For GeBiSbTe4 (R-3m), the band gap depends on pressure. The aim is a value of 0.608 eV, within 0.040 eV. The calculations are done with r2SCANh in the unnamed plane-wave code. These calculations used fixed structures. They had been relaxed earlier with r2SCAN+rVV10. The settings at which a calculation may be performed are restricted to 0, 2, 4 and 8 GPa.

The first run is at 4 GPa. It gives 0.381 eV.

The value is below the target. The direction is not yet known. A second run at 8 GPa gives 0.000 eV.

Draw a straight line through the last two results. It meets the target near 1.6 GPa. The closest setting is 2 GPa, which gives 0.597 eV.

The value is close enough to the target. No further runs are needed.